**Strain along [100] under uniaxial stress needed for a target volume per atom in Ti4V3N7 (C2/m)**

The question is which strain along [100] under uniaxial stress brings the volume per atom of Ti4V3N7 (C2/m) to 8.920 Å³, within 0.007 Å³. It is answered with PET-OMAD-S in UPET. The data set covers -1, 0, +1 and +2 % and no other settings.

First run: at +2 %, 8.998 Å³. The value so far is too high. Since stretching a crystal usually gives it more volume, the next run uses +1 %. It gives 8.967 Å³.

The last step went the right way but not far enough. The next run is at 0 %, further on. It gives 8.935 Å³. The direction is right, but the step was too small. A run at -1 % gives 8.902 Å³. No available setting works. -1 % gives a result on one side of 8.920 Å³ and 0 % on the other. They are neighbours. Both miss the tolerance. The nearest result is 8.935 Å³, from 0 %. Interpolating between the two gives about -0.5 %.